### Setting the band gap of NaLaTi2O6 (I-42m) by pressure

At which pressure does the band gap of NaLaTi2O6 (I-42m) reach 2.10 eV, within 0.01 eV? Calculations with PBEsol in VASP answer this question. For this search, the permitted settings are 0, 2, 4 and 8 GPa and no others.

With the first setting, 0 GPa, the value is 2.08 eV. Because the opening run already used the outermost setting and came out too low, the search could move in one direction only. The next run used 2 GPa, with the result 2.10 eV. With this, the search is complete after two runs.